Which of 9 films that contain platinum had a work function of 4.880 eV, within 0.070 eV? We calculated one candidate after another with PBEsol in SIESTA.

The mean nearest-neighbour distance of each candidate was known from earlier calculations:

| candidate | crystal structure | film | mean nearest-neighbour distance (Å) |
|---|---|---|---|
| NiPtSi2(110) | P4mm | 6.9 Å | 2.357 |
| ZrPt(001) | – | 8 Å, Pt at the surface | 2.682 |
| TiPtSi2(100) | Pmn2_1 | 6.0 Å | 2.492 |
| Zr2NiPt(001) | – | 8 Å, Ni at the surface | 2.586 |
| Ti2PtRu2Si(001) | – | 7 Å, Pt at the surface | 2.454 |
| Pt2SiSn(100) | Pmn2_1 | 3.6 Å | 2.456 |
| YPt(100) | Pnma | 10.4 Å | 2.828 |
| NiPtGe2(010) | P2_1/m | 5.4 Å | 2.369 |
| NiPt(110) | – | 8 Å, Pt at the surface | 2.548 |

The choice was guided by earlier results for films that contain platinum: a larger mean nearest-neighbour distance mostly went with a smaller work function. The search began with Zr2NiPt(001), at 3.219 eV. To bring the value up, we picked NiPtSi2(110), with a smaller mean nearest-neighbour distance of 2.357 Å, and obtained 4.906 eV. This was the crystal the search had been looking for, found after two runs.